Which of 10 crystals of four elements has a minimum direct gap of 3.26 eV within 0.09 eV is determined by HSEsol calculations in VASP, one candidate at a time. The underlying structures come from a prior relaxation with PBEsol. The table lists the known mean atomic mass of every candidate.

| candidate | mean atomic mass (u) |
|---|---|
| Cs2ScAgCl6 (P4/mmm) | 63.13 |
| Cs6CuAuO2 (P-6m2) | 109.00 |
| In2CuAgCl8 (P-4) | 57.05 |
| ScAlB2N4 (P3m1) | 18.70 |
| BaSrTi2O6 (Fm-3m) | 41.67 |
| ScAlBi2O6 (P4/mmm) | 58.59 |
| NaGeNO (Pca2_1) | 31.41 |
| LuScInN3 (I4mm) | 62.79 |
| Mg4TiSnO8 (F-43m) | 27.98 |
| Y2GaBN4 (Pm) | 39.30 |

In crystals of four elements, earlier results link a higher mean atomic mass mostly to a smaller minimum direct gap. This trend guides which candidate comes next.

The first candidate is ScAlBi2O6, with a minimum direct gap of 2.13 eV. Since the value falls short of the target, Mg4TiSnO8 follows, with a lower mean atomic mass (27.98 u) and a result of 4.66 eV. A straight line through the last two points meets the target at a mean atomic mass of about 44.92 u, so BaSrTi2O6 (41.67 u) is next. It gives 3.22 eV. The result meets the target of 3.26 eV within tolerance, and the search ends with this crystal after three runs.